Target for this search: a density of states near the Fermi level of 1.32 states/eV per atom, within 0.04 states/eV per atom, among 13 crystals of space group C2/m that contain ruthenium. Candidates are calculated in turn with PBEsol in VASP. Each candidate's mean nearest-neighbour distance, taken from earlier calculations, appears in the following table.

```
candidate	mean nearest-neighbour distance (Å)
PtRu2	2.6147
Sr2ZrRuO6	2.0976
Ta4Ru2N3	2.1000
Ta2Co3NiRu2	2.6111
Cu3Ru	2.4842
Ta2Co3PtRu2	2.6321
ZrRu3N4	2.0979
TiRuBi2O6	2.0363
NiRu	2.5221
Co2CuRu	2.5053
AgIrRu2	2.6459
Al4CuRu	2.5871
RhRu	2.6442
```

In earlier results for crystals of space group C2/m that contain ruthenium, mean nearest-neighbour distance and density of states near the Fermi level mostly rise together: a larger mean nearest-neighbour distance goes with a higher density of states near the Fermi level. This guides the choice.

1. The first candidate is ZrRu3N4, with a density of states near the Fermi level of 0.59 states/eV per atom.
2. The value lies below the target. A candidate with a larger mean nearest-neighbour distance is needed. NiRu, at 2.5221 Å, gives 1.18 states/eV per atom.
3. Next, PtRu2 is chosen, since its mean nearest-neighbour distance of 2.6147 Å lies nearest to the 2.6228 Å given by a straight line through the last two results. It gives 0.94 states/eV per atom.
4. This moved away from the target. Clearly mean nearest-neighbour distance is not the only factor, as PtRu2 shows, and the search continues. Since the result is too low, AgIrRu2 is chosen next for its larger mean nearest-neighbour distance of 2.6459 Å, and it gives 1.33 states/eV per atom.

This crystal is the one that was looked for, and the search ends here.